Strain along [1-100] under uniaxial stress required for a target uniaxial stress in CoCu5Sn6 (P-3m1)

This record addresses the following question: at which strain along [1-100] under uniaxial stress does the uniaxial stress of CoCu5Sn6 (P-3m1) reach 1.6 GPa, within 0.2 GPa? The answer is determined by calculations with PBEsol in SIESTA 5.4.2. The search is restricted to the computed settings, namely -2, -1, +1 and +2 %.

Starting at +1 %, the value obtained is 0.7 GPa. As more stretching needs more tensile stress, and the value obtained so far was too low, the search continued with +2 %. The result was 1.6 GPa. This is within the tolerance, and the search ends here.